The aim is a crystal with a minimum optical phonon frequency of 85 cm⁻¹, within 3 cm⁻¹, chosen from 9 crystals that contain iridium. Candidates are calculated one by one with GFN1-xTB in tblite. Here is the mean nearest-neighbour distance of each candidate, as found in earlier calculations.

| candidate | structure | mean nearest-neighbour distance (Å) |
|---|---|---|
| AlIr7 | Fm-3m | 2.73 |
| NiIr11 | P-6m2 | 2.75 |
| IrRu3O8 | Cmmm | 1.91 |
| TiIr7 | Fm-3m | 2.77 |
| Ir7Sb | Fm-3m | 2.72 |
| IrRu3O8 | C2/m | 1.90 |
| Ir7W | Fm-3m | 2.78 |
| Co3IrSi4 | R3 | 2.40 |
| IrRu3O8 | P2/m | 1.90 |

Earlier results for crystals that contain iridium show that those with a larger mean nearest-neighbour distance mostly have a lower minimum optical phonon frequency. I use this to guide my choice.

1. Starting with IrRu3O8 (P2/m), I get 105 cm⁻¹.
2. That is too high, so I turn to a crystal with a larger mean nearest-neighbour distance: IrRu3O8 (Cmmm), at 1.91 Å. It gives 140 cm⁻¹.
3. The rule of thumb does not hold for IrRu3O8 (Cmmm), whose result moved away from the target. Evidently the mean nearest-neighbour distance is not everything. The search goes on. Since the value lies above the target, I choose a crystal with a larger mean nearest-neighbour distance. This is Co3IrSi4 (2.40 Å), which gives 125 cm⁻¹.
4. Too high, then. I move to TiIr7, whose mean nearest-neighbour distance is larger at 2.77 Å, and get 84 cm⁻¹.

This is close enough to the target of 85 cm⁻¹, so I stop here with this crystal after four runs.